I wanted to find which of 14 crystals that contain tungsten has a bulk modulus of 72 GPa, within 1 GPa, calculating the bulk modulus for one candidate at a time with PET-OMAD-S+D3(BJ) in UPET 0.3.1. The table below gives the formation energy of each candidate, taken from earlier calculations.

```
candidate	structure	formation energy (eV/atom)
WMo2Si6	C222	-0.636
WMo3S8	Imm2	-1.076
W4Te3Se5	P3m1	-0.355
WMoTe2S2	P-6m2	-0.511
W2Mo2TeSe6S	P3m1	-0.613
W3MoSe2S6	Cm	-0.933
WMoSe2S2	Pm	-0.844
W2Mo2Te5SeS2	Pm	-0.398
W2Mo2TeS7	P3m1	-0.927
WMoTe2S2	Cm	-0.567
W2TeS3	Pmn2_1	-0.759
W2Mo2SeS7	Pm	-1.006
WMoTe2SeS	Pmn2_1	-0.479
W5Se4S6	Cm	-0.838
```

I guide the choice by a trend seen in earlier results for crystals that contain tungsten: those with a higher formation energy mostly have a lower bulk modulus.

I started with W2Mo2TeS7 and obtained 80 GPa. Since the value exceeds the target, I took W5Se4S6, whose formation energy is higher at −0.838 eV/atom. The result was 75 GPa. By a linear estimate from the last two results, the target corresponds to a formation energy near −0.785 eV/atom. The closest candidate left is W2TeS3, at −0.759 eV/atom. It gave 82 GPa. Contrary to the rule of thumb, W2TeS3 lies further from the target. The formation energy is evidently not all that counts, and I went on with further candidates. Since the value exceeds the target, I took WMo2Si6, whose formation energy is higher at −0.636 eV/atom. The result was 223 GPa. The result for WMo2Si6 moved away from the target, against the rule of thumb, so formation energy alone does not settle the matter. I continued the search. To bring the value down, I picked W4Te3Se5, with a higher formation energy (−0.355 eV/atom), and got 72 GPa. This crystal is the one I was looking for.